Reaching a wanted transverse strain in GePb4C3 (Amm2): a scan of the strain along [001] under uniaxial stress

At which strain along [001] under uniaxial stress does the transverse strain of GePb4C3 (Amm2) come to 0.686 %, within 0.060 %? This is answered with calculations using PET-OMat-S in UPET. At settings other than -2, -1, +1 and +2 %, no runs could be done.

We start at +2 %, which gives -0.583 %. Up to this point the value was too low. It is known that a crystal that is stretched in one direction usually shrinks across it, so the search moved to +1 % and obtained -0.293 %.

From a straight line through the last two runs, the target should be reached near -2.4 %. The run at -2 %, the nearest available setting, gives 0.698 %. This is within the tolerance, so the search ended after three runs.

The complete set of runs, in the order in which they were made, is shown in the table below.

```
strain (%),transverse strain (%)
2,-0.583
1,-0.293
-2,0.698
```